## Search for the biaxial strain in the (0001) plane that gives Ca5As3H (P6_3/mcm) the wanted density

The aim is to find the biaxial strain in the (0001) plane at which Ca5As3H (P6_3/mcm) has a density of 3.50 g/cm³ (within 0.01 g/cm³), using PBEsol calculations carried out with VASP. At -2, -1, 0, +1 and +2 %, and at no other setting, runs could be performed.

The first run, at -2 %, gives 3.65 g/cm³. It is known that stretching a crystal usually lowers its density. With the current value too high, 0 % is chosen next and yields 3.55 g/cm³. The linear estimate based on the last two runs is about +1.0 %. Running at the nearest available setting, +1 %, yields 3.50 g/cm³. That is close enough to 3.50 g/cm³, and the search concludes after three runs.